Looking among crystals that contain antimony for a given mean nearest-neighbour distance

Among 15 crystals that contain antimony, we look for one with a mean nearest-neighbour distance of 2.54 Å, to within 0.03 Å. Each candidate is calculated in turn with PBEsol, using VASP. For every candidate we already have the mean atomic mass, and the table gives it.

| candidate | structure | mean atomic mass (u) |
|---|---|---|
| In2BiSbSe4 | C2/m | 110 |
| La4BiSbO4 | P4/mmm | 95 |
| Al2In2Sb3As | Pmm2 | 90 |
| BaCdSb2 | I4/mmm | 123 |
| In5SbAs4 | I-4m2 | 100 |
| SbO2F | P4_2/mmc | 43 |
| K4AgAuSbP | Cm | 77 |
| InB2Sb3 | Imm2 | 84 |
| Al2SbAs | F-43m | 63 |
| NiCu2Ag3Sb2 | R3m | 94 |
| Sb2As2Te3S3 | Cm | 87 |
| InAuSb2 | P3m1 | 139 |
| AlIn3Sb2As2 | Cmm2 | 96 |
| Ba2PrSbO6 | Fm-3m | 63 |
| BiSb | P2/m | 165 |

In earlier results for crystals that contain antimony, the mean atomic mass and the mean nearest-neighbour distance mostly rise together: a higher mean atomic mass tends to come with a larger mean nearest-neighbour distance. This informs which candidate we take.

We start with In2BiSbSe4, which gives 2.95 Å.

We are above the target, so we move to a lower mean atomic mass and take Al2SbAs (63 u). The result is 2.53 Å.

This is the crystal we were looking for, and the search ends here.